Candidates are calculated one after another until one has a band gap of 0.240 eV, within 0.050 eV. The pool holds 10 crystals that contain indium. The method is PBEsol in CP2K. The structures used here come from an earlier relaxation with PBE.

Already known for all candidates is the mean atomic mass. It appears in the table.

| candidate | mean atomic mass (u) |
|---|---|
| Y2Sc2InN5 (I4/mmm) | 45.26 |
| In3SbAsN (P3m1) | 92.52 |
| InSbTeS2 (Imm2) | 85.66 |
| Ga2InBN4 (P3m1) | 40.14 |
| InPd5Sn (R3m) | 109.38 |
| Al2InN3 (Immm) | 35.13 |
| In2CuSn (P4/mmm) | 102.97 |
| InBiTeS2 (Imm2) | 103.10 |
| AlInAsP (Pmm2) | 61.92 |
| SrIn2As2 (P6_3/mmc) | 93.42 |

This search draws on earlier results for crystals that contain indium. In those, the band gap was mostly smaller when the mean atomic mass was higher. The next candidate is chosen accordingly.

The search starts with SrIn2As2. The result is 0.000 eV.

The value is too low. The search moves to a lower mean atomic mass. For In3SbAsN, with 92.52 u, the result is 0.000 eV.

The result falls short. Next comes InSbTeS2, with a lower mean atomic mass of 85.66 u. The calculation gives 0.152 eV.

A result that is too low calls for a lower mean atomic mass. The candidate Y2Sc2InN5 has 45.26 u. It yields 0.226 eV.

This result meets the target of 0.240 eV. The search ends with this crystal.